Using PBE in SIESTA, I searched for the biaxial strain in the (010) plane at which Fe4Co3Ni (Pmm2) has a net spin moment per atom of 1.573 μB, within 0.020 μB. Before these runs, all structures were relaxed with PBEsol. As for the grid, it covers -2, -1, 0, +1 and +2 % and nothing in between, since no other settings could be run.

I began at -1 % and got 1.911 μB. Since the value is too high and a single point gives no direction, I tried 0 % next, which gives 1.931 μB. On the other side, at -2 %, the result is 1.569 μB. With that, the target is met within tolerance and no further runs are needed. To hit 1.573 μB exactly, interpolation between runs suggests about -1.99 %.